Finding the biaxial strain in the (001) plane that gives MgGeO3 (Pnma) a chosen volume per atom

Runs with PBEsol in ABINIT are used to find the biaxial strain in the (001) plane that brings the volume per atom of MgGeO3 (Pnma) to 9.306 Å³, within 0.009 Å³. Calculations are available only at -0.5, 0, +0.5 and +1 %.

The search starts at 0 %, which gives 9.249 Å³. The value so far is too low. Since stretching a crystal usually gives it more volume, the next setting is +1 %, which gives 9.373 Å³. Through the last two results, a straight line meets the target at about +0.46 %, so the next run is at +0.5 %. It gives 9.311 Å³. This meets the target of 9.306 Å³ within the tolerance after three runs.